Problem: 15 crystals of four elements are candidates for an effective electron mass of 0.80 mₑ, within 0.03 mₑ. We calculate them one by one with PBE in ABINIT. A separate method, PBEsol, was used to relax the structures first. Below, band gap for each candidate, taken from earlier calculations.

```
candidate           band gap (eV)
AlAgAs2P2 (C2)                1.0
Al2InCu3O6 (C2/m)             1.3
CaLi2SiO4 (I-42m)             5.5
ZrHfPb2O6 (P4mm)              2.2
BaZr2PbO6 (Amm2)              3.5
LuCuNCl (P3m1)                1.6
BaHf2PbO6 (Pmm2)              3.6
CsKPb2Cl6 (P4/mmm)            2.0
Sc2AlInN4 (I-4m2)             1.5
CsPbBrCl2 (Pmn2_1)            3.1
YScGaN3 (P3m1)                0.8
MgZrB2O6 (R-3)                4.4
NaLiCO3 (C2/m)                4.5
LuCuBrN (P3m1)                1.7
Cs2LiGaCl6 (R-3m)             3.1
```

Earlier results for crystals of four elements show that a larger band gap mostly goes with a larger effective electron mass. This guides the choice.

The search begins with LuCuNCl, giving 0.46 mₑ. This is too low, so a crystal with a larger band gap comes next: ZrHfPb2O6, with a band gap of 2.2 eV. It gives 0.33 mₑ. The result for ZrHfPb2O6 moved away from the target, against the rule of thumb, so band gap is not all that counts. The search goes on. Since the value is too low, BaHf2PbO6 follows, its band gap being larger at 3.6 eV. It yields 0.92 mₑ. To bring the value down, we choose a smaller band gap. CsPbBrCl2 has 3.1 eV and gives 0.79 mₑ. This is the crystal sought, found after four runs.